Adjustment of biaxial strain in the (100) plane to set the strain normal to the plane of Ni2Pt2Si3Ge (Pm)

Problem: find the biaxial strain in the (100) plane at which the strain normal to the plane of Ni2Pt2Si3Ge (Pm) reaches 1.46 % within 0.10 %. The strain normal to the plane is calculated with PBE in VASP. The set of permitted settings is restricted to -1.6, -0.8, +0.8 and +1.6 %.

The search begins at +1.6 %, where the value obtained is −1.50 %.
The current result is too low, and a crystal that is stretched in a plane usually gets thinner across it. The search therefore moves to +0.8 %. Result: −0.72 %.
A straight line through the last two runs reaches the target at about −1.44 %. The nearest available setting is −1.6 %, which gives 1.49 %.
With this result the target of 1.46 % is reached within the tolerance, and the search stops.